The question considered here is at which shear strain between [100] and [001] the mean nearest-neighbour distance of Cd3Ni3Au2 (Pmmm) reaches 2.7356 Å, to within 0.0020 Å. It is answered by calculations with SevenNet-l3i5 in SevenNet 0.13.0. Only the settings 0, +1.12, +2.25 and +3.38 % are accessible to calculation.

At 0 %, the starting point, the result is 2.7660 Å. The first run used a setting at one end of the available range, and its result was too high. Only settings on one side therefore remain, and the next run uses +1.12 %, which gives 2.7556 Å. Drawing a straight line through the two most recent results, one expects the target at roughly +3.3 %. At +3.38 %, the nearest setting to this, the value is 2.7343 Å. This result agrees with the target of 2.7356 Å within the tolerance, and the search ends after three runs.